Calculations with vdW-DF-C09 in SIESTA 5.4.2 are performed on one candidate at a time to find which of 10 crystals that contain cadmium has a maximum zone-centre phonon frequency without LO shift of 179.55 cm⁻¹, within 20.00 cm⁻¹. Values of the bulk modulus are available from earlier calculations for all candidates and are collected in the table below.

```
candidate     structure  bulk modulus (GPa)
CdSe        zinc blende               52.89
CdPbSeS             R3m               64.47
CsKCdSe2          P-4m2               27.37
CdSb2            Pna2_1               43.02
Cd2Si      antifluorite               66.22
MgCdAg2         Heusler               85.94
CdCl2              R-3m               26.38
CdAg2S2           P-3m1               89.60
CdMoSiO6           P312              148.80
HfCdMoO6           P312              134.71
```

Earlier results for crystals that contain cadmium show that those with a higher bulk modulus mostly have a higher maximum zone-centre phonon frequency without LO shift. This trend was used to guide the choice of candidates.

A value of 209.41 cm⁻¹ is found for the first candidate, CdPbSeS. The result lies above the target. Accordingly, CdSe, whose bulk modulus of 52.89 GPa is lower, is calculated next and gives 180.55 cm⁻¹. This crystal meets the target within the tolerance and is thus the one being looked for.